# Screening crystals of three elements for a target mean nearest-neighbour distance

Which of 9 crystals of three elements has a mean nearest-neighbour distance of 2.4092 Å, within 0.0300 Å? Candidates are calculated one at a time with r2SCAN in the unnamed plane-wave code. Known mean atomic mass for all candidates:

\begin{tabular}{lr}
\hline
candidate & mean atomic mass (u) \\
\hline
BSbP2 (P3m1) & 48.6 \\
AlBSb2 (R3m) & 70.3 \\
SrNi2O3 (Cmmm) & 42.2 \\
Ce3ZrO8 (Pm-3m) & 53.3 \\
AlGa5Sb6 (P3m1) & 92.2 \\
SiGe6C5 (Cm) & 43.7 \\
Ga2SbP (P3m1) & 73.0 \\
W2SiC (R-3m) & 101.9 \\
LaRuSi (P4/nmm) & 89.4 \\
\hline
\end{tabular}

For crystals of three elements, the mean nearest-neighbour distance is mostly larger where the mean atomic mass is higher, according to earlier results. The next candidate is chosen on this basis.

1. Run 1: SiGe6C5, giving 1.9066 Å.
2. This is too low, so the next candidate has a higher mean atomic mass: LaRuSi, with 89.4 u. It gives 2.6478 Å.
3. From a straight line through the last two runs, the target lies near a mean atomic mass of 74.7 u. Ga2SbP (73.0 u) is nearest among the rest and gives 2.4427 Å.
4. The linear estimate from the last two results is a mean atomic mass of about 70.3 u. The closest candidate left is AlBSb2, at 70.3 u, which gives 2.3939 Å.

The search stops here, since this crystal matches 2.4092 Å.